# NiS (R3m): biaxial strain in the (0001) plane required for a given mean nearest-neighbour distance

Task: find the biaxial strain in the (0001) plane that brings the mean nearest-neighbour distance of NiS (R3m) to 2.243 Å (tolerance 0.001 Å). Method: PET-MAD-S 1.6, program: UPET 0.3.1. Runs can be carried out at -2, -1, 0, +1 and +2 % and at no other setting.

A first calculation at +2 % returns 2.251 Å. The current result is too high. It is known that stretching a crystal usually moves its atoms apart. The search therefore moves to 0 %, which yields 2.246 Å. A straight line through the last two runs reaches the target at about -1.2 %. The nearest available setting is -1 %, which gives 2.243 Å. The tolerance is met, so no further run is needed.